**Matching a required effective electron mass within crystals of three elements**

The effective electron mass of 10 crystals of three elements is calculated one candidate at a time, with PBE in GPAW 26.7.0, until one reaches 0.466 mₑ within 0.020 mₑ. The band gap of each candidate, known from earlier calculations, is listed below.

\begin{tabular}{lr}
\hline
candidate & band gap (eV) \\
\hline
CsPbCl3 (cubic perovskite) & 2.125 \\
Ga3AlAs4 (P3m1) & 0.406 \\
Hg2B2O5 (P-1) & 2.590 \\
Al3SbAs2 (Cm) & 0.641 \\
ZrSi2O6 (C222) & 5.053 \\
AlBN2 (R3m) & 3.175 \\
Cs5RbBr6 (P2/m) & 4.178 \\
ZrSi7C8 (Pm) & 1.369 \\
KSn3P3 (Pnma) & 1.070 \\
Na4AgCl5 (Immm) & 2.674 \\
\hline
\end{tabular}

Earlier results for crystals of three elements show that a larger band gap mostly goes with a larger effective electron mass. This guides the choice of candidates.

The search starts with Hg2B2O5, which gives 0.917 mₑ.

Too high. Next is a crystal with a smaller band gap: Al3SbAs2, at 0.641 eV. It gives 0.096 mₑ.

The last two results, joined by a straight line, suggest a band gap of about 1.519 eV. The nearest candidate still available is ZrSi7C8 at 1.369 eV. It gives 0.458 mₑ.

That is close enough to the target, and this crystal is the one looked for.